The aim here is to find the strain along [100] under uniaxial stress at which HfSnO4 (Cmmm) has a uniaxial stress of -4.745 GPa, within 0.800 GPa, using PBEsol calculations in VASP 6.6.1. Calculations can be carried out only at -2.4, -1.2, +1.2 and +2.4 %, so any answer is restricted to these settings.

We start at +1.2 %, which gives 3.984 GPa.

At this point the result is too high. It is known that more stretching needs more tensile stress, so the search moves to -1.2 %, obtaining -4.221 GPa.

The result is close enough to -4.745 GPa, and the search stops here after two runs.